A crystal with a Young's modulus of 109.0 GPa, within 5.0 GPa, was searched for among 14 crystals that contain arsenic. To this end, the Young's modulus was computed with UPET, using PET-OMat-S, for one candidate at a time. Values of the formation energy are available from earlier calculations for all candidates and are collected in the following table.

```
candidate	formation energy (eV/atom)
Sc2ZrAs2Se2 (Pmmm)	-1.25
Al6Sb2As3P (C2)	-0.36
GaIn2As2P5 (R3m)	-0.01
Ag2As2Te2SeS3 (Cm)	0.02
Al6SbAs4P (Cm)	-0.43
GaIn5Sb5As (Cm)	-0.12
Al2Ga3As2P3 (R3m)	-0.45
Al2InAsN2 (Imm2)	-0.65
TaNb3Bi2As2 (Cm)	-0.11
TaAs (NiAs type)	-0.41
Al3Sb2As (P3m1)	-0.23
Ga5As2P3 (R3m)	-0.38
TaNbAsN (Pc)	-0.53
In5AsP4 (R3m)	-0.23
```

Among crystals that contain arsenic, a higher formation energy has been found in earlier results to go mostly with a lower Young's modulus, and the selection was guided accordingly.

The calculation for Ag2As2Te2SeS3, chosen as the first candidate, yielded 14.2 GPa. A crystal with a lower formation energy was required, since the result was too low. For TaNbAsN, with -0.53 eV/atom, the calculation yielded 123.3 GPa. According to a linear estimate, the target corresponded to a formation energy of about -0.46 eV/atom. The next candidate was Al2Ga3As2P3 (-0.45 eV/atom), which gave 110.0 GPa. This crystal is therefore the one that was sought, and the search was ended.